# A crystal with a set minimum direct gap among crystals of space group P3m1

Goal: among 12 crystals of space group P3m1, one with a minimum direct gap of 1.76 eV, within 0.09 eV. Candidates run one by one with HSE06@PBE in GPAW 26.7.0. All structures had been relaxed with LDA before these calculations. The candidates, with mean atomic mass as already known:

| candidate | mean atomic mass (u) |
|---|---|
| AlGaInAs3 | 72.7 |
| Cd8SeS7 | 75.2 |
| MgCdS2 | 50.2 |
| Cd5HgTe6 | 127.4 |
| Al2InN3 | 35.1 |
| GaAlP2 | 39.7 |
| CdPbTe2 | 143.7 |
| Si5SnC6 | 27.6 |
| CaZrO3 | 35.9 |
| Al5InN6 | 27.8 |
| ZnPbTeSe | 119.8 |
| Ga7InP8 | 53.2 |

In earlier results for crystals of space group P3m1, the minimum direct gap is mostly smaller when the mean atomic mass is higher. This is used to pick candidates.

Start with Al2InN3. Its minimum direct gap is 2.43 eV. The result is too high, so Ga7InP8 follows, its mean atomic mass higher at 53.2 u. Result 1.75 eV. It is within tolerance, so this is the crystal sought.